To establish the biaxial strain in the (001) plane that gives Hf2Pd (I4/mmm) a c-axis Drude plasma energy of 4.65 eV (tolerance 0.01 eV), a series of r2SCAN calculations was performed with the unnamed code. Runs are available at -1, -0.5, 0, +0.5 and +1 % and at no other settings.

The search started at 0 %, where the value obtained was 4.62 eV.

The value is too low, and one point alone does not indicate the direction of the trend. A second run at −0.5 % gave 4.65 eV.

With this value inside the tolerance, the search was concluded.